Search of crystals of space group Pc that contain selenium for a wanted Young's modulus

For 9 crystals of space group Pc that contain selenium, the aim was to find one with a Young's modulus of 37 GPa, within 2 GPa. The Young's modulus was obtained one candidate at a time, with PET-MAD-S 1.6 in UPET.

The table below gives the formation energy for each candidate, as obtained in earlier calculations.

| candidate | formation energy (eV/atom) |
|---|---|
| HfTiSe4 | −1.211 |
| Ru2SnSeS2 | −0.460 |
| GeSeS | −0.364 |
| ZnCd2HgSe4 | −0.654 |
| CdCu2SnSe2S2 | −0.501 |
| ZnCd2HgTe2Se2 | −0.574 |
| Al2CuAgSe4 | −0.737 |
| Cu3AsSe4 | −0.146 |
| ZrWSe4 | −0.706 |

Earlier results for crystals of space group Pc that contain selenium show that those with a higher formation energy mostly have a lower Young's modulus, and this was used to guide the choice of candidates.

The first calculation was done for ZrWSe4 and gave a Young's modulus of 86 GPa. To bring the result down, Ru2SnSeS2 was taken next, as its formation energy of −0.460 eV/atom is higher. It gave 199 GPa. The result for Ru2SnSeS2 moved away from the target, against the rule of thumb, so the formation energy is not all that counts. The search was continued. To bring the result down, Cu3AsSe4 was taken next, as its formation energy of −0.146 eV/atom is higher. It gave 37 GPa. This lies within the tolerance, and the search was stopped after three runs, with this crystal as the result.